### Search for the biaxial strain in the (001) plane at which ZrHfO4 (P-4m2) reaches a set minimum direct gap

Using GPAW 26.7.0 with LDA, I determine at which biaxial strain in the (001) plane the minimum direct gap of ZrHfO4 (P-4m2) is 4.253 eV, to within 0.010 eV. All structures used here had first been relaxed with PBE. The protocol allows runs at -1.6, -0.8, 0, +0.8 and +1.6 % and at no other settings.

My first calculation is at +0.8 %, with a result of 4.108 eV. The value is too low, but I do not yet know the direction. At −0.8 %, I obtain 4.281 eV. The target lies between the results at −0.8 % and +0.8 %, so I run at 0 %, which lies between them. It gives 4.227 eV. Result of the search: no setting qualifies. The target of 4.253 eV sits between the values from −0.8 % and 0 %, two neighbouring settings, and both miss the tolerance. The best I have is 0 %, at 4.227 eV. A straight line through both results crosses 4.253 eV at about −0.39 %.